Finding the share of Si replaced by Ge that gives PtSi2 (fluorite) the wanted volume per atom

Task: find the share of Si replaced by Ge at which the volume per atom of PtSi2 (fluorite) reaches 16.8 Å³, within 0.1 Å³. We answer this with SevenNet-l3i5 calculations in SevenNet. The available settings are 0, 37.5, 62.5, 75 and 100 %. No other values can be used.

Run 1 is at 100 %. We get 18.4 Å³.

Our first run took an end setting. The value came out too high. So we can only move in one direction. We try 62.5 % and get 17.3 Å³.

A straight line through the last two points crosses the target near 45 %. The closest setting we can run is 37.5 %. It gives 16.8 Å³.

This is close enough to 16.8 Å³. We stop after three runs.